# Target band gap of LiCl (rock salt): scan over biaxial strain in the (110) plane

Calculations with HSE06@PBE in GPAW were run for LiCl (rock salt) to find the biaxial strain in the (110) plane giving a band gap of 7.87 eV, within 0.02 eV. Structural relaxation had been carried out earlier with PBEsol, and the relaxed structures were used as given. Runs could be carried out only at 0, +0.8, +1.6 and +2.4 %.

At +1.6 %, the first calculation gave 7.65 eV. The value was below the target. Since a single run gave no direction, we tried 0 % next, which gave 7.88 eV. This was within the tolerance, and the search ended there. Interpolating between the runs, exactly 7.87 eV would have been reached at about +0.070 %.